We sought the share of Tl replaced by Cd at which InTl (R-3m) had a lattice parameter a of 3.4347 Å, within 0.0020 Å, and answered the question with PBE in VASP 6.6.1. No settings other than 0, 6.25, 12.5 and 25 % could be used for the runs.

The search began at 6.25 %, where the value came out at 3.4519 Å.
As the result lay above the target and the direction was not yet known, a second run was made at 25 %. This gave 3.4247 Å.
A linear estimate from the last two runs placed the target near 18.1 %. The run was made at the nearest available setting, 12.5 %, and gave 3.4346 Å.
With this value inside the tolerance, the search was complete after three runs.